**The share of O replaced by N required for a chosen maximum gap near the Fermi level in CaSb2O6 (P-31m)**

Question: at which share of O replaced by N does the maximum gap near the Fermi level of CaSb2O6 (P-31m) reach 2.212 eV, within 0.030 eV? We answer it with calculations using r2SCAN in the unnamed code. The available settings are 0, 2.08, 4.17 and 16.67 %. There are no runs at any other setting.

First run, at 16.67 %: 1.803 eV.
Too low at an extreme setting means the search can only move one way. The next run uses 4.17 % and returns 2.215 eV.
Inside the tolerance. The search finishes after two runs.